Question: which of the 14 crystals that contain mercury has a Debye temperature of 394.37 K, within 6.00 K? I calculate the Debye temperature with PET-OMAD-S in UPET, one candidate at a time.

For all candidates the mean atomic mass is known beforehand, as listed here:

| candidate | structure | mean atomic mass (u) |
|---|---|---|
| Hg4TeSe2S | P3m1 | 140.0 |
| Cu2HgPbTe4 | I-42m | 130.7 |
| MgHgTe2 | I-42d | 120.0 |
| HgPbTeS | P4/mmm | 141.9 |
| Cd2HgSe3 | I-4m2 | 110.4 |
| ZnCdHgSe3 | Cm | 102.5 |
| Mg2ZnHgTe4 | Cm | 103.1 |
| ZnCd2HgSe2S2 | P3m1 | 89.1 |
| Mg2HgC3N6 | C2/m | 30.8 |
| MgZn4Hg3S8 | R3m | 71.5 |
| Rb2HgO2 | I4/mmm | 80.7 |
| Li2HgSnSe3S | Cm | 75.3 |
| Zr3Hg | Pm-3n | 118.6 |
| Sr2Hg | I4/mmm | 125.3 |

I go by a trend from earlier results for crystals that contain mercury: the ones with a higher mean atomic mass mostly have a lower Debye temperature.

Run 1 is MgZn4Hg3S8, giving 245.41 K. Too low, so next a crystal with a lower mean atomic mass: Mg2HgC3N6, at 30.8 u. It gives 390.20 K. This crystal meets the target of 394.37 K, and the search is over.